Among 15 crystals that contain gallium, the aim is to find a crystal with a minimum direct gap of 1.770 eV, within 0.100 eV. Each candidate is calculated in turn, using LDA in GPAW. Structural relaxation was carried out earlier with r2SCAN, and the relaxed structures served as input for these calculations. The table below gives the mean atomic mass of each candidate, which is available before the search begins.

| candidate | mean atomic mass (u) |
|---|---|
| Ga4Cl7 (R-3m) | 47.9 |
| GaTlSe2 (I4/mcm) | 108.0 |
| Li3AlGa2Se3S3 (Cm) | 43.4 |
| Ga2InN3 (P6_3mc) | 49.4 |
| Ga3AlN4 (P3m1) | 36.5 |
| GaP (zinc blende) | 50.3 |
| LuAlGa2Se6 (R3) | 81.5 |
| Ga4GeO8 (C2/m) | 36.9 |
| GaIn3P4 (Cm) | 67.3 |
| Ga4As3F3 (Cm) | 56.1 |
| GaInO3 (P6_3/mmc) | 46.5 |
| Sc3Ga2InN6 (C2) | 39.4 |
| Ga3InN4 (P3m1) | 47.5 |
| LuAl2GaO6 (R3) | 39.5 |
| Ga4I7 (R-3m) | 106.1 |

Since, among crystals that contain gallium, the minimum direct gap has mostly been smaller where the mean atomic mass is higher, the workflow takes this into account when choosing the next candidate.

For GaTlSe2, the first crystal calculated, the minimum direct gap is 0.331 eV.

This is too low, so the next candidate should have a lower mean atomic mass. The choice is LuAlGa2Se6, whose mean atomic mass is 81.5 u, and it gives 0.402 eV.

With the last result too low, GaP is chosen next for its lower mean atomic mass of 50.3 u. Its calculation gives 1.677 eV.

With this value the crystal meets the requirement, and no further candidates need to be calculated.